We search 10 crystals that contain sodium for a maximum zone-centre phonon frequency without LO shift of 132 cm⁻¹ within 30 cm⁻¹, running MACE-MPA-0 in MACE on one candidate after another. The table below lists the bulk modulus of each candidate from earlier calculations.

\begin{tabular}{lrr}
\hline
candidate & structure & bulk modulus (GPa) \\
\hline
NaTaNbAgO6 & R3 & 77 \\
NaLiFe2Sb2 & P4mm & 38 \\
CsNaI2 & P-3m1 & 11 \\
CsNaNb2O6 & P4/mmm & 161 \\
NaCrS2 & R-3m & 65 \\
NaLaSn2O6 & Pmm2 & 145 \\
NaBi3 & Cu3Au type & 42 \\
NaLaZr2O6 & P4/mmm & 166 \\
Na7InO4 & Cmmm & 38 \\
NaTa2BiO6 & Fm-3m & 192 \\
\hline
\end{tabular}

Earlier results show a trend within crystals that contain sodium. A higher bulk modulus mostly comes with a higher maximum zone-centre phonon frequency without LO shift, which points to the next candidate.

1. The first calculation, for CsNaNb2O6, returns a maximum zone-centre phonon frequency without LO shift of 783 cm⁻¹.
2. Too high. The next choice is NaLiFe2Sb2, with a lower bulk modulus of 38 GPa, and it returns 370 cm⁻¹.
3. That is too high, so the next candidate has a lower bulk modulus: CsNaI2, at 11 GPa. It gives 131 cm⁻¹.

That value meets the target, which identifies this crystal and ends the search.